Our task is to find the strain along [0001] under uniaxial stress that brings the volume per atom of HfN (NiAs type) to 11.60 Å³, within 0.01 Å³. Each trial is a calculation with r2SCAN, run in VASP. The available settings are limited to 0, +1.2, +2.4 and +3.6 %. Other settings cannot be computed.

The search begins at 0 %, and this run gives 11.51 Å³. Here the result is too low. Since stretching a crystal usually gives it more volume, we can tell where to look rather than guess. The next run uses +2.4 %, and it yields 11.69 Å³. From the last two points, a straight line predicts the target at roughly +1.2 %. At +1.2 %, the nearest available setting, we get 11.60 Å³. This is within the tolerance of the target, so the search ends after three runs.